Task: pick out, from 12 crystals that contain molybdenum, one with a density of 8.44 g/cm³ (within 0.20 g/cm³). The density comes from r2SCAN runs in the unnamed plane-wave code, one crystal per run. The mean atomic mass is already known for every candidate. It is listed below.

```
candidate     structure  mean atomic mass (u)
Al2Mo            P6/mmm                    50
Pd4Mo              R-3m                   104
TiNbAlMo          F-43m                    66
WMoO5              Amm2                    51
NbMo2Si6           C222                    50
Ba2Sr2RuMoO8       Amm2                    55
TaW3Mo             Fmm2                   166
V2Mo8Si3Ge3          C2                    73
WMoSe6           P4/mmm                    94
VAl2Mo5           P-4m2                    73
Pd5Mo             P-62m                   105
Hf3Al2MoN2         P3m1                    89
```

Among crystals that contain molybdenum, a higher mean atomic mass mostly goes with a higher density. We use this to choose the next candidate.

1. First up is Pd5Mo, with a result of 11.71 g/cm³.
2. The result is above the target. We move to V2Mo8Si3Ge3, with a lower mean atomic mass of 73 u. Its result is 8.51 g/cm³.

That matches 8.44 g/cm³. The search ends after two runs.